### Matching a wanted bulk modulus among crystals of space group P31m

Which of 12 crystals of space group P31m has a bulk modulus of 70.9 GPa, give or take 1.0 GPa? To answer this, we calculate the bulk modulus of one candidate after another, using PBEsol in GPAW 26.7.0. The following table shows the volume per atom for each candidate, as obtained in earlier calculations.

\begin{tabular}{lr}
\hline
candidate & volume per atom (Å³) \\
\hline
AlGa5As6 & 22.999 \\
AlGa2Ag3S6 & 18.293 \\
Al3Ga2BAs6 & 21.154 \\
Hg6TeS5 & 26.926 \\
Si5GeSn3C9 & 12.330 \\
Zn6TeS5 & 20.458 \\
Al2GaAg3S6 & 18.103 \\
Al3GaB2As6 & 19.505 \\
Si6Ge5C & 19.041 \\
Ga6SbAs5 & 23.859 \\
Al5GaAs6 & 22.968 \\
Al6SbAs3P2 & 22.977 \\
\hline
\end{tabular}

Since earlier results for crystals of space group P31m show that those with a larger volume per atom mostly have a lower bulk modulus, we let the volume per atom guide our choice.

The calculation for AlGa2Ag3S6, our first candidate, yields 86.3 GPa. Because the value is above the target, we look for a larger volume per atom and take Zn6TeS5 (20.458 Å³). Its result is 73.0 GPa. A straight line through the last two results puts the target at a volume per atom of about 20.800 Å³. Of the candidates left, Al3Ga2BAs6 is closest, at 21.154 Å³. It gives 78.7 GPa. The result for Al3Ga2BAs6 moved away from the target, against the rule of thumb, so the volume per atom is not all that counts. We continue the search. Since we are above the target, the next candidate should have a larger volume per atom. We choose Al5GaAs6, whose volume per atom is 22.968 Å³, and get 72.1 GPa. A straight line through the last two results puts the target at a volume per atom of about 23.298 Å³. Nearest remaining: AlGa5As6 (22.999 Å³), which gives 71.2 GPa. AlGa5As6 meets the target of 70.9 GPa with 71.2 GPa, after five runs.